My aim was a crystal with a net spin moment per atom of 1.3 μB, within 0.1 μB, chosen from 10 crystals of space group P4mm that contain platinum. I calculated each candidate's net spin moment per atom in turn with WC in FLEUR. Before these calculations, I had relaxed the crystal structures with PBE. The table below lists the density of states near the Fermi level for every candidate, taken from earlier calculations.

| candidate | DOS within 0.2 eV of the Fermi level (states/eV per atom) |
|---|---|
| TiCoCuPt | 0.5 |
| Cd3CoAgPt3 | 0.8 |
| FeNiPtW | 0.8 |
| MnCoNiPt | 1.4 |
| CoNiPdPt | 1.2 |
| TaFeNiPt | 1.0 |
| MnFeCo3Pt3 | 1.0 |
| CrFeNiPt | 1.0 |
| FeNiPtMo | 0.8 |
| CoNiCuPt | 1.0 |

To pick the next candidate, I leaned on a pattern seen in earlier results for crystals of space group P4mm that contain platinum: where the density of states near the Fermi level is higher, the net spin moment per atom is mostly larger as well. The search opens with CrFeNiPt, whose net spin moment per atom turns out to be 0.9 μB. Since the value is too low, I chose CoNiPdPt, with a density of states near the Fermi level of 1.2 states/eV per atom, which is higher. The result is 0.8 μB. That step with CoNiPdPt took me further from the target, which shows that the density of states near the Fermi level is not everything. The search goes on. Falling short of the target, I turned to a crystal with a higher density of states near the Fermi level, MnCoNiPt at 1.4 states/eV per atom. It gives 1.2 μB. This is the crystal I was looking for, and the search ends after three runs.